## Search of crystals that contain nickel for a target density of states near the Fermi level

The search covers 11 crystals that contain nickel. Target: a density of states near the Fermi level of 1.424 states/eV per atom, tolerance 0.040 states/eV per atom. Each candidate is calculated separately with RPBE in VASP. Known mean nearest-neighbour distances of the candidates, from earlier calculations, are as follows.

| candidate | structure | mean nearest-neighbour distance (Å) |
|---|---|---|
| NiW2 | I4/mmm | 2.680 |
| Ni2Pt2IrSi4 | P3m1 | 2.379 |
| FeNi4Ru3 | R-3m | 2.602 |
| Ni4Si3Ge | R3 | 2.398 |
| Ni2PdPtSi4 | Pm | 2.376 |
| ScNi5 | P6/mmm | 2.472 |
| NiSi | CsCl type | 2.473 |
| SrNi2As2 | I4/mmm | 2.585 |
| Al3NiN | Pm-3m | 2.134 |
| NiPdRuSi6 | P3m1 | 2.412 |
| FeNi2Pt | P3m1 | 2.557 |

Earlier results for crystals that contain nickel show that a larger mean nearest-neighbour distance mostly goes with a higher density of states near the Fermi level. This guides the choice among crystals that contain nickel.

The search starts with NiPdRuSi6, which gives 0.277 states/eV per atom. To raise the value, a crystal with a larger mean nearest-neighbour distance is taken: FeNi4Ru3, at 2.602 Å. Its result is 1.437 states/eV per atom. This crystal is the one sought. The search is complete.